The task is to find, among 15 films that contain gallium, a crystal whose band gap is 1.133 eV to within 0.080 eV. Candidates are computed one by one with PBEsol in VASP. The following table collects the mean nearest-neighbour distance of the candidates, as found in earlier calculations.

```
candidate            crystal structure                     film  mean nearest-neighbour distance (Å)
GaInSbP(11-20)                     R3m                    8.5 Å                                2.461
AlGaAsP(11-20)                       –    8 Å, P at the surface                                2.375
GaInO3(100)                       C2/m                    6.4 Å                                1.914
Ga5In3Sb2N10(11-20)                  –   8 Å, Sb at the surface                                1.955
Sr5Al3Ga5Sn2(11-20)                  –  11 Å, Sn at the surface                                2.810
GaAgTeSe(010)                       Cm                    5.9 Å                                2.645
GaB2N3(100)                       Imm2                    6.8 Å                                1.581
Al2GaN3(010)                      Imm2                    4.7 Å                                1.834
Li3Al2Ga2Cu(110)                     –   9 Å, Cu at the surface                                2.611
Y2Ga3Sn3(111)                        –  11 Å, Ga at the surface                                2.987
AlGaHgO4(11-20)                    R3m                    7.8 Å                                1.874
MgGaIn(010)                          –   9 Å, Ga at the surface                                2.815
Ga3InAs2P2(010)                     Cm                    6.0 Å                                2.388
AlGaInP3(010)                     Imm2                    7.9 Å                                2.373
Ga2InAs3(010)                   Cmc2_1                   10.6 Å                                2.456
```

For films that contain gallium, previous results suggest that the band gap is mostly smaller where the mean nearest-neighbour distance is larger. The choice is guided by this.

For the first candidate, Y2Ga3Sn3(111), the calculation gives 0.000 eV.

The value is below the target, so we turn to a crystal with a smaller mean nearest-neighbour distance. For AlGaAsP(11-20), at 2.375 Å, the result is 1.098 eV.

This is the crystal we were looking for, and the search ends here.